We search 9 crystals that contain platinum for one with a mean nearest-neighbour distance of 2.8939 Å within 0.0200 Å, calculating the mean nearest-neighbour distance with r2SCAN+rVV10 in VASP for one candidate at a time. The following table gives the mean atomic mass of each candidate, available before the search.

```
candidate   structure  mean atomic mass (u)
PtPb        NiAs type                   201
NbCo2Pt        P4/mmm                   101
PtMoTe2S2        P3m1                   102
ZrPt        CsCl type                   143
AlPt        CsCl type                   111
NiPd2PtSi4         Pm                    72
VPtSe2S2        P-3m1                    78
Pt2Si           P-62m                   139
PtSnSe2S2        P3m1                    89
```

The choice follows a trend from earlier results for crystals that contain platinum: those with a higher mean atomic mass mostly show a larger mean nearest-neighbour distance.

We start with AlPt, whose mean nearest-neighbour distance comes out at 2.6504 Å. Since the result is too low, the next candidate has a higher mean atomic mass. For ZrPt (143 u), we obtain 2.8882 Å. This crystal meets the requirement, and no further candidates need checking.